We look for a density of 7.7 g/cm³, within 0.3 g/cm³, among 15 crystals that contain carbon. The candidates are calculated one after the other with r2SCAN, run in VASP.

The mean atomic mass is already known for every candidate. It is listed below.

```
candidate            mean atomic mass (u)
SiSnPbC (Cm)                           92
V3AlC2 (P6_3/mmc)                      34
Nb3VCN3 (Pmm2)                         48
TiTaC2 (Pmmn)                          63
Zr2Hf4C5N (Cm)                         81
Ti2Nb4C3 (P-3m1)                       56
SiP2C (P2_1)                           26
Ta2Ge2SnC (I-4m2)                     106
Hf4Nb3C7 (C2/m)                        77
Nb2V2CN3 (P4mm)                        43
TaWC2 (C2/m)                           97
NbWCN (Pmma)                           76
Ta2Nb2CN3 (P4/mmm)                     75
TiRuCN (R3m)                           44
Zr3Hf3Al6C10 (P3m1)                    50
```

Earlier results for crystals that contain carbon show that those with a higher mean atomic mass mostly have a higher density. We use this to guide the choice. First in line is TiRuCN. The calculated density is 7.2 g/cm³. The result falls short of the target. So we look for a higher mean atomic mass and take Nb3VCN3, with 48 u. Its result is 7.6 g/cm³. That is close enough to 7.7 g/cm³, and the search ends with this crystal.